# Adjusting the pressure to reach a set density in HC5SIO (P2_1/c)

To establish the pressure that gives HC5SIO (P2_1/c) a density of 3.16 g/cm³ (tolerance 0.04 g/cm³), a series of HSE06+D3(BJ) calculations was performed with the unnamed plane-wave code. Runs are available at 0, 1.5, 3, 4.5 and 6 GPa and at no other settings.

The search started at 0 GPa, where the value obtained was 2.71 g/cm³. The next setting, 3 GPa, was selected on physical grounds: the value so far was too low, and pressure raises the density. This run gave 3.16 g/cm³. With this value inside the tolerance, the search was concluded.